We look among 10 crystals that contain platinum for one with a formation energy of −0.203 eV/atom, within 0.030 eV/atom. The candidates are calculated one after the other with PBEsol, using the unnamed plane-wave code.

The table below lists the volume per atom of each candidate, taken from earlier calculations.

\begin{tabular}{lr}
\hline
candidate & volume per atom (Å³) \\
\hline
Cu2PtRh (P4/mmm) & 12.9 \\
TiAlPt2 (P4mm) & 15.4 \\
DyPtBi (half-Heusler) & 24.7 \\
Sc3Al3Ga2Pt (P-62m) & 17.3 \\
MnFeNi4Pt2 (I4/mmm) & 12.1 \\
Pt5Mo (P-62m) & 15.0 \\
TiPt3 (Cu3Au type) & 14.8 \\
Ni4Pt4Si5Ge3 (Pm) & 13.9 \\
PdPtSi2 (Pmc2\_1) & 14.7 \\
Cu2Pt (I4/mmm) & 12.6 \\
\hline
\end{tabular}

For crystals that contain platinum, previous results indicate that the formation energy is mostly lower where the volume per atom is larger. The search makes use of this when choosing the next crystal. We start with TiAlPt2. Its formation energy is −0.844 eV/atom. The result is below the target. We therefore move to a smaller volume per atom and take MnFeNi4Pt2 (12.1 Å³), which gives −0.181 eV/atom. This crystal meets the requirement, and the search is complete.